A search among crystals that contain niobium for a chosen minimum direct gap

Using GLLB-SC in GPAW 26.7.0, I calculated the minimum direct gap for one candidate at a time, to find which of 11 crystals that contain niobium reaches 4.374 eV within 0.200 eV. All structures had first been relaxed with PBEsol, and the calculations were made on those.

The known values of mean atomic mass for the candidates are these:

```json
[
  {"candidate": "CsNbF6", "structure": "R-3", "mean atomic mass (u)": 42.48},
  {"candidate": "NbFeSb", "structure": "half-Heusler", "mean atomic mass (u)": 90.17},
  {"candidate": "NbVAg2O6", "structure": "Fm-3m", "mean atomic mass (u)": 45.56},
  {"candidate": "NbCoPb", "structure": "half-Heusler", "mean atomic mass (u)": 119.68},
  {"candidate": "TaNbO5", "structure": "P2_1/m", "mean atomic mass (u)": 50.55},
  {"candidate": "ScNbPb2O6", "structure": "Amm2", "mean atomic mass (u)": 64.83},
  {"candidate": "NaNbS2", "structure": "P6_3/mmc", "mean atomic mass (u)": 45.00},
  {"candidate": "Na2NbNO6", "structure": "R32", "mean atomic mass (u)": 24.89},
  {"candidate": "Li6NbAsO8", "structure": "P2", "mean atomic mass (u)": 21.09},
  {"candidate": "TaNbO5", "structure": "I4mm", "mean atomic mass (u)": 50.55},
  {"candidate": "KNbO3", "structure": "R-3", "mean atomic mass (u)": 36.00}
]
```

Among crystals that contain niobium, a higher mean atomic mass has mostly gone together with a smaller minimum direct gap in earlier results, and this guided the search.

1. I began with KNbO3, whose minimum direct gap came out as 6.554 eV.
2. This value is too high. A higher mean atomic mass was called for, so I chose ScNbPb2O6, at 64.83 u, which gave 4.296 eV.

This is the crystal sought. The search took two runs in total.